### How to find the biaxial strain in the (110) plane that gives HfSi2SnO8 (I-4m2) a wanted band gap

We want to find the biaxial strain in the (110) plane at which HfSi2SnO8 (I-4m2) has a band gap of 2.885 eV, allowing 0.020 eV either way. Each run is a calculation with LDA in VASP. Before these calculations, the crystal structures had been relaxed with a different method, PBEsol. Runs are available at -2, -1, 0, +1 and +2 % and at no other settings.

Starting at +1 %, the calculation returns 2.724 eV. We are below the target, so we need a second point to see the trend. At +2 % we get 2.596 eV.

From a linear estimate through the last two runs we get about -0.3 %, so we run at the nearest available setting, 0 %. It gives 2.842 eV. That was a step the right way but too small. Going on to -1 % gives 2.944 eV. No setting reaches the target within the tolerance. The target of 2.885 eV lies between the results for the neighbouring settings -1 % and 0 %, but neither result is close enough. The closest is 0 %, with 2.842 eV. A straight line between the two results reaches the target at about -0.4 %.